The question addressed by these SevenNet-l3i5 calculations in SevenNet is at which biaxial strain in the (100) plane the density of Si2GeSnO8 (Cmm2) equals 5.337 g/cm³, within a tolerance of 0.010 g/cm³. Only the settings -1.6, -0.8, 0, +0.8 and +1.6 % were available for the runs.

A first calculation at 0 % returns 5.478 g/cm³.

At this point the result is too high. It is known that stretching a crystal usually lowers its density. This points the search toward +1.6 %, where the value is 5.338 g/cm³.

That value is close enough to the target of 5.337 g/cm³, and no further runs are needed.